**Which of the crystals of space group R3 has the wanted band gap**

The search covers 11 crystals of space group R3. The goal is a band gap of 0.620 eV, within 0.100 eV. Each candidate is calculated in turn with rev-vdW-DF2 in Quantum ESPRESSO. The mean atomic mass of each candidate is listed below. These values are already known.

| candidate | mean atomic mass (u) |
|---|---|
| CdSiCl6 | 44.15 |
| LiTaAuI6 | 127.36 |
| LiTaAuBr6 | 96.03 |
| AlGa2B3N6 | 23.57 |
| ZrHfPtSe6 | 104.29 |
| Si3SnO6 | 29.90 |
| GeSn3O6 | 52.48 |
| CdSnP2S6 | 48.54 |
| LiTaAuCl6 | 66.40 |
| Ge3SnO6 | 43.26 |
| MgTi2GeO6 | 28.87 |

The candidates are crystals of space group R3. In earlier results for such crystals, a higher mean atomic mass mostly went with a smaller band gap. This rule guides the search. GeSn3O6 goes first and gives 2.608 eV. The result is above the target, so a crystal with a higher mean atomic mass comes next. This is ZrHfPtSe6, with 104.29 u. Its result is 0.557 eV. This crystal matches the target. The search ends after two runs.